Which of 8 crystals of space group P-43m has a band gap of 1.17 eV, within 0.05 eV? I calculate the band gap one candidate at a time with TM in VASP 6.6.1. The table below lists the formation energy of every candidate, taken from earlier calculations.

```
candidate  formation energy (eV/atom)
Cu3AsSe4                      -0.0297
Ca4H7F                        -1.0362
TaCu3Se4                      -0.2020
Zn3HgTe4                      -0.2677
Ca4H3F5                       -2.7487
ZnHg3Te4                      -0.1305
Cu3PSe4                       -0.0091
ZnPb3Te4                      -0.0754
```

Among crystals of space group P-43m, a higher formation energy has mostly gone with a smaller band gap in earlier results. This guides which candidate I try next.

1. Starting with Zn3HgTe4, I obtain 0.98 eV.
2. The result is below the target. Next is Ca4H7F, whose formation energy is lower at -1.0362 eV/atom. It gives 1.15 eV.

It matches the target of 1.17 eV, and I stop after two runs.